Target: a minimum direct gap of 0.71 eV within 0.04 eV for WMoSe2S2 (P-6m2). Variable: biaxial strain in the (0001) plane. Calculations: LDA, Quantum ESPRESSO 7.5. Restriction: the setting is limited to -3, -1.5, 0 and +1.5 %.

First result, at 0 %, is 0.79 eV. Since the value is too high and one run cannot show the direction, the next run is at -3 %. It gives 1.23 eV. Away from the target, so the direction is reversed. Run at +1.5 %: 0.60 eV. No setting meets the target. The neighbouring settings 0 % and +1.5 % give results on either side of 0.71 eV, but neither lies within the tolerance. The closer is 0 %, with 0.79 eV. Linear interpolation between the two results reaches the target at about +0.6 %.